A minimum direct gap of 1.2 eV is wanted, within 0.2 eV. The candidates are 12 crystals of three elements. Each is calculated in turn, with HSE06 in VASP 6.6.1. For the structures, an earlier relaxation with PBEsol was used.

The mean atomic mass of each candidate is available beforehand. It is shown here.

| candidate | structure | mean atomic mass (u) |
|---|---|---|
| TiSi5N8 | F-43m | 21.45 |
| MgTiO3 | P4mm | 24.03 |
| LuCuS2 | P3m1 | 75.66 |
| RuSbTe | P2_1/c | 116.81 |
| HfSnO4 | P-4m2 | 60.20 |
| HgCdTe2 | P-4m2 | 142.05 |
| Zn3P2O8 | P2_1/c | 29.70 |
| HfTiO4 | Cmmm | 48.39 |
| HfTi3O8 | Immm | 37.51 |
| Ti2SiO6 | C222 | 24.42 |
| SrPbF4 | P4/mmm | 61.80 |
| B2BiAs | P-4m2 | 76.38 |

Earlier results for crystals of three elements show that those with a higher mean atomic mass mostly have a smaller minimum direct gap. This is used to guide the choice. The first choice is SrPbF4, with a result of 6.5 eV. The result is too high. A higher mean atomic mass is therefore sought. HgCdTe2 is chosen (142.05 u), and it gives 0.7 eV. This is too low. So a crystal with a lower mean atomic mass is taken next: RuSbTe, with 116.81 u. It gives 1.3 eV. This crystal is accordingly the one looked for, and no further crystals are examined.